# Matching the band gap of SrS (rock salt) to a target value through the share of S replaced by Se

The share of S replaced by Se at which the band gap of SrS (rock salt) reaches 2.50 eV, within 0.01 eV, is sought by calculations with PBE in VASP. No settings other than 0, 25, 50, 75 and 100 % were considered in the runs.

The first calculation, at 100 %, results in 2.23 eV. The first run was made at the extreme setting and gave a value that is too low, so only settings on one side remain. The next run, at 50 %, gives 2.35 eV.

Since the last step fell short, the setting is moved further in the same direction, to 0 %. This yields 2.50 eV. The target of 2.50 eV is met at 0 %, with 2.50 eV, after three runs.